Which of 13 films with (10-10) faces has an ionisation energy of 3.56 eV, within 0.10 eV, is determined with LDA in CP2K, the ionisation energy being calculated for one candidate at a time. Structures relaxed previously with r2SCAN were used for these calculations. Values of the band gap, obtained in earlier calculations, are given for each candidate in the following table.

```
candidate          crystal structure              film  band gap (eV)
Al2GaB3N6(10-10)                P31m             8.6 Å            2.8
InSb(10-10)                 wurtzite             8.0 Å            0.7
Cs2ScCoBr6(10-10)              P-3m1            13.1 Å            0.6
AlGaInAs3(10-10)              P6_3mc             3.5 Å            1.5
ZrSiC2(10-10)                 P6_3mc            14.2 Å            0.2
MgS(10-10)                    P6_3mc             3.5 Å            1.0
CsCaBr3(10-10)              P6_3/mmc             6.7 Å            4.3
SiC(10-10)                    P6_3mc  10.7 Å, H-capped            2.6
Cs2MgCdBr6(10-10)              P-3m1            13.1 Å            3.2
ZnTe(10-10)                   P6_3mc            11.1 Å            1.3
Al5GaN6(10-10)                  P31m             9.4 Å            2.9
MgO(10-10)                  wurtzite             5.7 Å            2.7
Mg3Se2S(10-10)                 P-3m1            13.1 Å            0.6
```

It is known from earlier results for films with (10-10) faces that the ionisation energy is mostly higher when the band gap is larger. The search is directed accordingly. As the first candidate, SiC(10-10) is calculated, and its ionisation energy comes out as 4.94 eV. This is too high, so a crystal with a smaller band gap is taken next: InSb(10-10), with 0.7 eV. It gives 4.78 eV. The result exceeds the target, and a candidate with a smaller band gap is therefore chosen, namely ZrSiC2(10-10) (0.2 eV). It yields 3.52 eV. The target is met by this crystal, so no further candidates are examined.